Target: a band gap of 1.466 eV, within 0.100 eV, among 9 crystals that contain tin. Candidates are calculated sequentially with RPBE in Quantum ESPRESSO 7.5. Structural relaxation was carried out separately, using r2SCAN, before the properties were calculated.

Below, the candidates are listed together with their mean atomic mass, which is known beforehand.

\begin{tabular}{lrr}
\hline
candidate & structure & mean atomic mass (u) \\
\hline
Ba2TiSnO6 & P4/mmm & 53.7 \\
Mg2SiSnN4 & C2 & 31.4 \\
Au4SnSb & R3 & 171.4 \\
HfSi2SnO8 & P2 & 40.1 \\
SiSn3O8 & Immm & 42.7 \\
SiGe2Sn & I-42d & 73.0 \\
Hf2SnPbO6 & Amm2 & 77.9 \\
SnO2 & Pbcn & 50.2 \\
La5Sn3 & P6\_3/mcm & 131.3 \\
\hline
\end{tabular}

Among crystals that contain tin, a higher mean atomic mass has mostly gone with a smaller band gap in earlier results. The search uses this to decide which candidate to try. For the first candidate, SiGe2Sn, the result is 0.405 eV. Too low. The next choice is Mg2SiSnN4, whose mean atomic mass of 31.4 u is lower, and it yields 2.343 eV. Linear estimate for the mean atomic mass at the target: about 50.2 u. Nearest remaining candidate: SnO2, at 50.2 u, giving 1.480 eV. This crystal meets the target of 1.466 eV, which concludes the search after three runs.